Which of these 9 crystals that contain lutetium reaches a bulk modulus of 156 GPa, to within 2 GPa? To find out, we run PBEsol calculations in the unnamed code, one crystal after another. Earlier calculations give the mean nearest-neighbour distance of all candidates, collected in the following table.

```
candidate,structure,mean nearest-neighbour distance (Å)
Lu3NbO7,Cmcm,2.06
Lu4Se3S,Pm-3m,2.75
Lu4SeS3,Pm-3m,2.69
LuWO4,Cmmm,1.99
Lu2SeS,P4/mmm,2.72
LuSe,rock salt,2.78
LiLuRhSb,F-43m,2.81
LuS,rock salt,2.65
LuIn3C3,P6_3/mmc,2.29
```

Earlier results for crystals that contain lutetium show that those with a larger mean nearest-neighbour distance mostly have a lower bulk modulus. This guides which candidate to try next.

First up is LuSe. The calculation gives a bulk modulus of 94 GPa. That is too low, so we move to a crystal with a smaller mean nearest-neighbour distance: LuIn3C3, at 2.29 Å. It gives 124 GPa. We need to go up, so we try LuWO4, whose mean nearest-neighbour distance of 1.99 Å is smaller. The calculation gives 201 GPa. Above target. Going to a larger mean nearest-neighbour distance, we calculate Lu3NbO7 (2.06 Å) and get 157 GPa. The result lies within the tolerance, which makes this crystal the answer.